The longitudinal speed of sound of crystals that contain aluminium and the selection of a candidate

This section seeks, among 14 crystals that contain aluminium, one whose longitudinal speed of sound is 5.80 km/s within 0.20 km/s. Each candidate is calculated in turn with MACE-MPA-0 in MACE 0.3.16.

For all candidates, the known mean atomic mass is given in the following table.

| candidate | mean atomic mass (u) |
|---|---|
| MnAl2Re3 (Amm2) | 111 |
| Al3B2Sb4As (Imm2) | 66 |
| V3Al2MoN2 (P3m1) | 41 |
| Al4CoNi3Si4 (P2_1/m) | 38 |
| Al4Ni3Pt (Cmmm) | 60 |
| Al2GaB3Sb6 (P3m1) | 74 |
| Al2CuAg (Pmm2) | 56 |
| Al2B2PN3 (Pm) | 19 |
| Y2Sc2AlN5 (R3m) | 36 |
| AlGaIn3N5 (Cm) | 51 |
| YScAl2N4 (Pm) | 30 |
| AlCoCu (Imma) | 50 |
| TiAl2Ru3 (P4/mmm) | 68 |
| Zr2TaAlW4 (P4/mmm) | 141 |

Earlier results for crystals that contain aluminium show that those with a higher mean atomic mass mostly have a lower longitudinal speed of sound. This guides the choice among the candidates.

1. Starting with Al4CoNi3Si4, the calculation gives 6.69 km/s.
2. To bring the value down, the next candidate is Al2CuAg, whose mean atomic mass is higher at 56 u. The result is 4.83 km/s.
3. According to a linear estimate from the last two results, the target lies at a mean atomic mass of about 47 u. Among those left, AlCoCu is nearest (50 u) and gives 5.90 km/s.

This crystal is therefore the one that was sought.